The question here is at which share of Bi replaced by Sc the lattice parameter c of Bi2SeO2 (I4/mmm) reaches 11.8158 Å, within 0.0500 Å. I answered it with PBE calculations in CP2K 2026.2. I could run the calculations only at the following settings: 0, 25, 50, 75 and 100 %.

The first run, at 100 %, gave 11.4040 Å.

At the extreme setting used first, the result came out too low. This left settings on one side only, and the following run, at 75 %, gave 11.7984 Å.

With this value inside the tolerance, I ended the search, having made two runs.